Among 13 crystals that contain lanthanum, we search for a band gap of 2.654 eV, with a tolerance of 0.200 eV. The band gap is calculated for one candidate after another, with r2SCAN in VASP.

We already know the mean atomic mass for all candidates. The table shows these values.

```json
[
  {"candidate": "NaLaHf2O6", "structure": "P4/mmm", "mean atomic mass (u)": 61.49},
  {"candidate": "Ba2LaRuO6", "structure": "R-3", "mean atomic mass (u)": 61.06},
  {"candidate": "La2MgO4", "structure": "I4/mmm", "mean atomic mass (u)": 52.30},
  {"candidate": "La2Ti2O7", "structure": "Cmc2_1", "mean atomic mass (u)": 44.14},
  {"candidate": "La2MgSiO6", "structure": "R-3", "mean atomic mass (u)": 42.62},
  {"candidate": "LaCu2BiSe2O2", "structure": "P4mm", "mean atomic mass (u)": 83.12},
  {"candidate": "LaZnPO", "structure": "P4/nmm", "mean atomic mass (u)": 62.82},
  {"candidate": "LaFeGe3", "structure": "I4mm", "mean atomic mass (u)": 82.53},
  {"candidate": "NaLi2LaBi2", "structure": "P-3m1", "mean atomic mass (u)": 98.96},
  {"candidate": "La2HfPbO6", "structure": "R-3", "mean atomic mass (u)": 75.95},
  {"candidate": "La3Ga2InPt3", "structure": "Amm2", "mean atomic mass (u)": 139.58},
  {"candidate": "La3ScN", "structure": "Pm-3m", "mean atomic mass (u)": 95.14},
  {"candidate": "LaCoO3", "structure": "R-3c", "mean atomic mass (u)": 49.17}
]
```

For crystals that contain lanthanum, earlier results show that the mean atomic mass and the band gap mostly move in opposite ways. So a higher mean atomic mass points to a smaller band gap. I chose candidates with this in mind.

Our first candidate is La2MgSiO6, with a calculated band gap of 4.473 eV.

This is too high. So we pick a crystal with a higher mean atomic mass: La2HfPbO6, with 75.95 u. It gives 2.675 eV.

The value is close enough to 2.654 eV. This crystal is the answer.